The following runs, performed with PBE in Quantum ESPRESSO 7.5, seek the biaxial strain in the (0001) plane that brings the minimum direct gap of Cs6Br4O (R-3c) to 1.83 eV, with a tolerance of 0.01 eV. Calculations are available only at the following settings: -1.6, -0.8, 0, +0.8 and +1.6 %.

The initial setting is 0 %, and the corresponding result is 1.88 eV.
The result lies above the target. To establish the direction of the trend, a second run is performed at -1.6 %, with the result 1.93 eV.
Linear estimation from the two latest results suggests a setting of about +1.60 %. The nearest one available, +1.6 %, returns 1.83 eV.
This lies within the tolerance around the target of 1.83 eV, and the search ends after three runs.